The aim was to find the biaxial strain in the (001) plane at which the strain normal to the plane of Hf2TiSe3S3 (Cm) reached -0.359 %, within 0.070 %. Calculations with rev-vdW-DF2 in VASP were used. Runs were possible only at -1.5, -0.75, +0.75 and +1.5 %.

The first run, at +1.5 %, gave -0.741 %. It is known that a crystal that is stretched in a plane usually gets thinner across it. Because the current value was too low, +0.75 % was chosen next. It gave -0.333 %. This was close enough to -0.359 % to end the search. In total it took two runs.